**Finding the biaxial strain in the (0001) plane that gives Ge (P6_3/mmc) its wanted in-plane stress**

At which biaxial strain in the (0001) plane does the in-plane stress of Ge (P6_3/mmc) reach -2.06 GPa, within 0.40 GPa? Calculations with Tersoff in LAMMPS answer this. The available runs use -2.4, -1.2, +1.2 and +2.4 %, and nothing lies in between.

Starting at +2.4 %, we find 4.03 GPa. So far the value is too high. We know that more stretching needs more tensile stress. This points to -1.2 % as the next setting, and it yields -2.30 GPa. With this value inside the tolerance, no further run is needed.